Which biaxial strain in the (001) plane brings the mean nearest-neighbour distance of NbWMo (Fmm2) to 2.710 Å, within 0.001 Å, can be answered with PBEsol calculations in VASP, and that is what was done here. Keep in mind that the available settings are limited to 0, +1.2, +2.4 and +3.6 %.

At 0 %, the first result is 2.715 Å. The first run used the setting at the very end of the range, and its result was too high, so the search continued with the settings on the only side left, beginning with +1.2 %. It gave 2.711 Å. That is within the tolerance of the target, so the search stops here.